The strain normal to the plane of Ba3Zr2HfO9 (Cmmm) depends on the biaxial strain in the (001) plane. Target: -0.63 %, tolerance 0.20 %. Each run is a PET-OMAD-S calculation in UPET 0.3.1. Results can be obtained only for -3, -1.5, +1.5 and +3 %.

The first run is at +3 %. It gives -1.37 %.

It is known that a crystal that is stretched in a plane usually gets thinner across it. The value is too low, so -1.5 % is the next setting. It gives 0.79 %.

A linear estimate puts the target near +1.5 %. The run at +1.5 %, the nearest available, gives -0.72 %.

This is within the tolerance. The search ends after three runs.